### Finding a crystal with a target band gap among crystals of space group I2_12_12_1 that contain phosphorus

The task is to find which of 9 crystals of space group I2_12_12_1 that contain phosphorus reaches a band gap of 0.760 eV ±0.050 eV. Candidates are run one by one with r2SCAN in VASP 6.6.1. The mean nearest-neighbour distance of every candidate is already known from previous calculations:

```
candidate  mean nearest-neighbour distance (Å)
ZnSnAsP                                  2.442
CdSiAsP                                  2.367
ZnGeAsP                                  2.375
CdPbAsP                                  2.615
CdAsP                                    2.426
ZnSiAsP                                  2.316
CdGeAsP                                  2.429
AlGaAsP                                  2.389
CdSnAsP                                  2.568
```

Earlier results for crystals of space group I2_12_12_1 that contain phosphorus show that a larger mean nearest-neighbour distance mostly goes with a smaller band gap, which guides the choice here.

1. AlGaAsP goes first and gives a band gap of 1.788 eV.
2. Since the value is too high, the next candidate is CdSnAsP, whose mean nearest-neighbour distance is larger (2.568 Å). Result: 0.351 eV.
3. As the value fell short of the target, ZnSnAsP, whose mean nearest-neighbour distance is smaller at 2.442 Å, was calculated next and gave 0.755 eV.

So this one matches 0.760 eV, and the search ends here.